Among 12 crystals that contain lanthanum, we looked for a density of 5.36 g/cm³ to within 0.10 g/cm³, calculating one candidate at a time with PBE in VASP. Each candidate's mean atomic mass was available before the search:

```
candidate           mean atomic mass (u)
LaAl3N2 (P-62m)                       41
LaSc2F (P6/mmm)                       62
La2LuN3 (P4/mmm)                      82
Na3LaO3 (Pm-3m)                       37
KCaLaFeO6 (F-43m)                     37
La4O (I4/mmm)                        114
La2O (Fmmm)                           98
LaTe (rock salt)                     133
LaYO (P-6m2)                          81
LaSc2F (P4/mmm)                       62
La2Bi2S4OF (P-4m2)                    86
La5O (F-43m)                         118
```

We used a trend from earlier results for crystals that contain lanthanum: those with a higher mean atomic mass mostly have a higher density. The search began with KCaLaFeO6. Its density was 4.62 g/cm³. The value was below the target. We moved to a higher mean atomic mass and took LaSc2F (P6/mmm) (62 u), which gave 3.43 g/cm³. Against the rule of thumb, LaSc2F (P6/mmm) took the result further from the target. The mean atomic mass alone did not decide it, and we continued. Since the result was too low, we chose La4O, with a higher mean atomic mass (114 u). Its result was 5.60 g/cm³. The value was above the target. We moved to a lower mean atomic mass and took La2O (98 u), which gave 6.90 g/cm³. The result of La2O moved away from the target despite its mean atomic mass, so the rule of thumb did not hold here. We continued. Since the result was too high, we chose La2LuN3, with a lower mean atomic mass (82 u). Its result was 6.57 g/cm³. Since the result was too high, we chose LaYO, with a lower mean atomic mass (81 u). Its result was 5.40 g/cm³. That matched the target of 5.36 g/cm³, and no further crystals were checked.